The goal is the biaxial strain in the (0001) plane that brings the band gap of Al2GaAs2P (P3m1) to 1.105 eV, with a tolerance of 0.020 eV. The runs use PBEsol in ABINIT. Our setup supports runs at -3.6, -2.4, -1.2 and 0 % only.

The first run, at 0 %, gives 1.222 eV. Because the first run already sits at an extreme setting and its value is too high, the search can only move in one direction. The next run takes −1.2 % and yields 1.112 eV. The target of 1.105 eV is met within the tolerance, so no further run is needed.